The biaxial strain in the (001) plane at which the band gap of ZnO2 (Pa-3) reaches 2.702 eV, within 0.008 eV, is determined from calculations with SCAN in GPAW 26.7.0. The crystal structures were relaxed beforehand with r2SCAN. The settings accessible to the calculations are restricted to -4.5, -3, -1.5 and 0 %.

The search is started at -1.5 %, which yields 2.822 eV.

This value is too high. Since a single run does not show in which direction the setting must be changed, a second calculation is performed at 0 %, which gives 2.870 eV.

The last two runs define a straight line that meets the target near -5.2 %. The closest setting that can be used is -4.5 %, which gives 2.707 eV.

The target value, 2.702 eV, is thus reached within the tolerance, and the search was stopped.